We look for a crystal among 9 crystals that contain selenium with a band gap of 2.26 eV, to within 0.04 eV. Each candidate is calculated separately, using HSE12s in the unnamed plane-wave code. The geometries used here come from an earlier relaxation with HSE06.

The table below lists the mean atomic mass of each candidate, which is already known.

```
candidate	structure	mean atomic mass (u)
In2Ag2TeSe3	C2	101.24
Cd4HgTe4Se	R3m	123.96
MgCd4Te4Se	R3m	106.33
CaCu2Se2	P-3m1	65.02
MnCd4Te4Se	R3m	109.39
Ga2Ag2TeSe3	C2	89.96
ZnCd4Te4Se	R3m	110.44
BeCd4Te4Se	R3m	104.80
Al2Ag2TeSe3	C2	79.28
```

Earlier results for crystals that contain selenium show that those with a higher mean atomic mass mostly have a smaller band gap. This guides which candidate to try next.

1. Our first calculation, for ZnCd4Te4Se, gives a band gap of 1.33 eV.
2. Since the value is too low, we pick Al2Ag2TeSe3, whose mean atomic mass is lower at 79.28 u. The calculation gives 2.28 eV.

This is the crystal the search was looking for.